**Locating the biaxial strain in the (10-10) plane at which Si3Ge2Sn (P3m1) attains a given mean nearest-neighbour distance**

The aim of this series is to determine at which biaxial strain in the (10-10) plane the mean nearest-neighbour distance of Si3Ge2Sn (P3m1) reaches 2.4737 Å, within 0.0020 Å. Calculations with PBE in SIESTA 5.4.2 are used to answer this. The runs are restricted to -2.4, -1.2, 0, +1.2 and +2.4 %, and no other settings are available.

The initial run was made at 0 % and produced 2.4692 Å. It is established that stretching a crystal usually moves its atoms apart. Given that the value so far is too low, the next setting to examine is +2.4 %, and its result is 2.4937 Å. Since the target falls between the values obtained at 0 % and +2.4 %, an intermediate setting, +1.2 %, was chosen next. The result was 2.4815 Å. Between the neighbouring settings 0 % and +1.2 % the result passes the target of 2.4737 Å, yet neither setting lies within the tolerance. The nearest result is that of 0 %, namely 2.4692 Å. Interpolating linearly, the target would be reached at roughly +0.4 %.